In this exercise I search 9 crystals that contain boron for an effective hole mass of 0.30 mₑ, within 0.02 mₑ, calculating one candidate at a time with WC in GPAW. For the structures themselves I relied on a prior relaxation with PBE.

The table below lists the band gap of each candidate, taken from earlier calculations.

```
candidate     structure  band gap (eV)
AlB4SbAs4            Cm            0.6
Al3GaB2As6           Cm            0.3
AlGaBAs3         C222_1            1.0
BN             wurtzite            5.3
Al3GaB2AsP5          Cm            0.7
GaBP2        I2_12_12_1            0.9
AlGaBP3          C222_1            1.1
AlGaBSb3         C222_1            0.5
YGa2B3N6           P3m1            0.9
```

Earlier results for crystals that contain boron show that those with a larger band gap mostly have a larger effective hole mass. I use this to choose the next candidate. I start with AlGaBAs3. The calculation gives 0.18 mₑ. I need a higher value, so I go to a crystal with a larger band gap. For AlGaBP3, with 1.1 eV, I get 0.31 mₑ. So this crystal is the one I wanted, and I stop here.